We calculate the mean nearest-neighbour distance of 12 crystals that contain cobalt one by one with vdW-DF-cx in SIESTA 5.4.2 until one reaches 2.470 Å within 0.020 Å.

Each candidate comes with a known mean atomic mass, listed below.

| candidate | structure | mean atomic mass (u) |
|---|---|---|
| Mn2CoNi | P2/m | 57 |
| CoPt3Si3Ge | Pm | 100 |
| CoRuSn8 | I-4c2 | 111 |
| CoRu | CsCl type | 80 |
| Co2Ag | CdI2 type | 75 |
| CoSi | P2_13 | 44 |
| Co2MoB4 | Immm | 37 |
| CoAgSn8 | C222 | 112 |
| CoNi2PtSi4 | Pm | 60 |
| CoNiSn8 | C222 | 107 |
| Co7Pd | Fmmm | 65 |
| CoSi2 | fluorite | 38 |

Among crystals that contain cobalt, a higher mean atomic mass mostly goes with a larger mean nearest-neighbour distance, according to earlier results. The search uses this to pick candidates.

First we calculate Mn2CoNi and obtain 2.396 Å.

The last value lies below the target, so the next candidate needs a higher mean atomic mass. We choose Co7Pd (65 u), which gives 2.431 Å.

The linear estimate through the last two points is a mean atomic mass of 74 u. The nearest candidate still open is Co2Ag, with 75 u. The result is 2.458 Å.

This crystal is the one the search looks for, so it ends here.